For 16 crystals that contain aluminium, the question is which one has a formation energy of -0.99 eV/atom, give or take 0.10 eV/atom. The formation energy of each candidate is calculated in turn with PBE in Quantum ESPRESSO 7.5. Each candidate's volume per atom comes from earlier calculations and is shown in the following table.

| candidate | structure | volume per atom (Å³) |
|---|---|---|
| ScAlN2 | P-6m2 | 11.88 |
| TiAl5CoW | P4/mmm | 14.70 |
| Nb4AlTe8 | F-43m | 27.54 |
| AlAg | WC type | 16.93 |
| Hf4AlC3 | P6_3/mmc | 14.72 |
| Sc2AlInO6 | R3 | 11.30 |
| Al2B3PN4 | Imm2 | 8.91 |
| AlGaBP3 | C222_1 | 17.30 |
| AlInB2N4 | Pm | 10.48 |
| AlBiAsP | R3m | 27.82 |
| LaLuAl2O6 | P4/mmm | 10.47 |
| Al3Ga4P7 | R3m | 20.86 |
| Sc3AlN4 | Pmmm | 10.80 |
| Al6Co3AgPt2 | P-3m1 | 13.47 |
| Al5GaAs3P3 | Pmm2 | 22.19 |
| TiAlN2 | R3m | 11.49 |

Among crystals that contain aluminium, a larger volume per atom has mostly gone with a higher formation energy in earlier results, and the search uses this as a guide.

First in line is Sc3AlN4, with a formation energy of -1.68 eV/atom.

Since the value is below the target, a candidate with a larger volume per atom is chosen: TiAl5CoW, at 14.70 Å³. Its result is -0.17 eV/atom.

Following a straight line through the previous two results, a volume per atom of about 12.58 Å³ should hit the target. The candidate nearest to that is ScAlN2 (11.88 Å³), giving -1.41 eV/atom.

Drawing a straight line through the last two points, the target lies near a volume per atom of 12.84 Å³. The closest candidate left is Al6Co3AgPt2, at 13.47 Å³, with a result of -0.54 eV/atom.

Search result: no match. Based on the results so far and the rule that guided the search, the wanted crystal should have a volume per atom between 11.88 Å³ and 13.47 Å³, but none of the untried candidates falls in that range. The closest value came from ScAlN2, at -1.41 eV/atom.